**Which pressure gives Zn3GaNi3Sb (Amm2) the wanted volume per atom**

For Zn3GaNi3Sb (Amm2), the pressure is varied until the volume per atom comes within 0.1 Å³ of 12.5 Å³. All runs use PBEsol in VASP. Runs are available only at 0, 4, 8 and 12 GPa.

The first run, at 0 GPa, gives 13.5 Å³. So far the result is too high. Since pressure lowers the volume per atom, the search moves to 8 GPa. The value there is 12.8 Å³. A straight line through the last two runs reaches the target at about 11.4 GPa. The nearest available setting is 12 GPa. It gives 12.5 Å³. The result meets the target within the tolerance. No further runs are needed.